Among 12 crystals of space group Amm2, one is sought whose effective electron mass is 0.49 mₑ, within 0.01 mₑ. Each candidate is calculated in turn, using PBEsol in ABINIT 10.8.3.

The following table collects known values. It lists the minimum direct gap of each candidate, as found in earlier calculations.

```
candidate	minimum direct gap (eV)
Sc2AlIn3N6	1.6
NbTlPb2O6	1.7
NaTa2AgO6	2.3
KNaTa2O6	2.4
K2TaNbO6	2.2
Ba2SrTi3O9	2.3
CsNaTa2O6	2.7
BaSrTi2O6	2.0
Ba2ZrTiO6	3.0
BaZr2PbO6	3.8
BaZr2SnO6	3.4
TaPb2PO6	1.7
```

Among crystals of space group Amm2, the minimum direct gap and the effective electron mass mostly rise together. So a larger minimum direct gap points to a larger effective electron mass. This guides the next choice. The first candidate is K2TaNbO6. Its effective electron mass comes out as 0.45 mₑ. Since this is too low, KNaTa2O6 is chosen next. Its minimum direct gap, 2.4 eV, is larger. It gives 0.40 mₑ. This is further from the target than before, although the rule of thumb said otherwise. The case of KNaTa2O6 shows that the minimum direct gap is not all that counts. The search goes on. With the result below the target, Ba2ZrTiO6 is selected next for its larger minimum direct gap of 3.0 eV. This yields 0.67 mₑ. By a linear estimate, the target needs a minimum direct gap of about 2.6 eV. Among the remaining crystals, CsNaTa2O6 is closest (2.7 eV). It gives 0.48 mₑ. The value is close enough to 0.49 mₑ. This crystal is therefore the answer.